A volume per atom of 13.77 Å³, within 0.04 Å³, was sought for SiO2 (P3_121) by varying the biaxial strain in the (11-20) plane. All runs were performed with PET-OMat-S in UPET. No settings other than 0, +1, +2 and +3 % can be used in the calculations.

A first run was made at 0 % and gave 13.31 Å³.

Because stretching a crystal usually gives it more volume, a value that is too low indicates on which side the next setting should lie. Accordingly, +1 % was tried, with a result of 13.53 Å³.

According to a straight line through the two latest results, the target lies at about +2.1 %. At +2 %, the nearest possible setting, 13.79 Å³ was obtained.

With this, the target was reached to within the tolerance after three runs in total.